We search among 8 films with (010) faces that contain nitrogen for one with an ionisation energy of 3.65 eV within 0.09 eV, computing one candidate after the other with PBE in Quantum ESPRESSO. We start from the band gap of the candidates, which earlier calculations provide and the following table shows.

| candidate | crystal structure | film | band gap (eV) |
|---|---|---|---|
| Sc5InN6(010) | C2/m | 14.5 Å | 0.54 |
| Al2GaInN4(010) | Cm | 6.5 Å | 1.58 |
| Lu2YSc3In3N9(010) | – | 7 Å, Lu at the surface | 1.19 |
| Y2ScInN4(010) | Cm | 8.4 Å | 0.82 |
| Ga3AlN4(010) | Cm | 4.8 Å | 1.39 |
| La2YSc2InN6(010) | – | 7 Å, La at the surface | 0.37 |
| AlGa2N3(010) | Imm2 | 9.5 Å | 1.97 |
| Al2InP2N(010) | – | 12 Å, N at the surface | 0.53 |

Among films with (010) faces that contain nitrogen, a larger band gap mostly goes with a higher ionisation energy, according to earlier results. This guides our choice of candidates.

1. The search begins with Ga3AlN4(010) and obtains 5.52 eV.
2. That is too high, so we take a crystal with a smaller band gap: Sc5InN6(010), with 0.54 eV. It gives 3.60 eV.

This meets the target 3.65 eV, so this crystal is the one we look for. The search ends after two runs.